**Search among crystals that contain arsenic by elastic constant C13**

Calculations with PET-OMAD-S in UPET 0.3.1, done for one candidate at a time, are used to find which of 9 crystals that contain arsenic has an elastic constant C13 of 50.3 GPa, within 1.0 GPa.

The table below lists the volume per atom of each candidate, taken from earlier calculations.

| candidate | volume per atom (Å³) |
|---|---|
| Mg6AsP3 (R-3m) | 21.799 |
| ScCuAs2 (P4/nmm) | 16.357 |
| Al2GaAs2P (I-4m2) | 21.985 |
| Al8AsP7 (R3m) | 20.749 |
| Ga5SbAs4 (I-4m2) | 23.811 |
| Ga2SbAs (P3m1) | 25.562 |
| AlBAs2 (R3m) | 18.167 |
| SrAs (P-62m) | 29.895 |
| Al3In3As5P (P3m1) | 25.019 |

Guiding the choice is a trend seen in earlier results for crystals that contain arsenic: a larger volume per atom mostly goes with a lower elastic constant C13.

1. The search begins with Al3In3As5P, which gives 35.0 GPa.
2. For Al8AsP7, chosen for its smaller volume per atom of 20.749 Å³ after a result that was too low, the calculation gives 44.1 GPa.
3. Next is AlBAs2, with a volume per atom of 18.167 Å³, closest among the remaining candidates to the estimate of 17.840 Å³ from a straight line through the last two results. It gives 49.6 GPa.

With this crystal found, the search is complete after three runs.